The aim here is to find the shear strain between [100] and [010] that gives Co9CuAg2 (Pm) a mean nearest-neighbour distance of 2.415 Å within 0.001 Å. All calculations were done with PBEsol in the unnamed code. Only 0, +1.5, +3 and +4.5 % can be used as settings.

A first run at 0 % results in 2.421 Å. First run: an extreme setting, and the value is too high. There is nothing further out in that direction, so the search moves the other way. +1.5 % gives 2.417 Å. The last step went in the right direction but not far enough, so I continued to +4.5 %. It gives 2.405 Å. Since the results at +1.5 % and +4.5 % bracket the target, the next run was at +3 %, between the two. It yields 2.412 Å. I could not find a setting within the tolerance. The target of 2.415 Å falls between the results for the adjacent settings +1.5 % and +3 %. The nearest result is that of +1.5 %, 2.417 Å. Linear interpolation between the two gives an estimate of about +2.1 % for the target.